This search looks for the biaxial strain in the (0001) plane that brings the mean nearest-neighbour distance of ZrWN2 (P-6) to 2.0822 Å, to within 0.0010 Å, using PBEsol in SIESTA. Because runs can only be performed at -3, -2, -1 and 0 %, the question comes down to choosing among these settings.

Starting at 0 %, the calculation returns 2.0912 Å.

It is known that stretching a crystal usually moves its atoms apart. Since the value found so far is too high, the search shifts accordingly to -1 %, where the result is 2.0827 Å. This is within the tolerance of the target value, so no further runs are needed.